**Finding the biaxial strain in the (0001) plane at which MnFeTe2 (P-3m1) attains a target volume per atom**

This section determines the biaxial strain in the (0001) plane at which MnFeTe2 (P-3m1) has a volume per atom of 18.74 Å³, to within 0.02 Å³, using PBEsol calculations in GPAW. I could run the calculations only at the following settings: -1, -0.5, 0, +0.5 and +1 %.

At 0 %, the first calculation yielded 18.62 Å³. The last result was too low, and because stretching a crystal usually gives it more volume, the following run used +1 %. It returned 18.86 Å³. A straight line through the last two runs reaches the target at about +0.50 %. The nearest available setting is +0.5 %, and it gave 18.75 Å³. I reached the target after three runs: +0.5 % gives 18.75 Å³.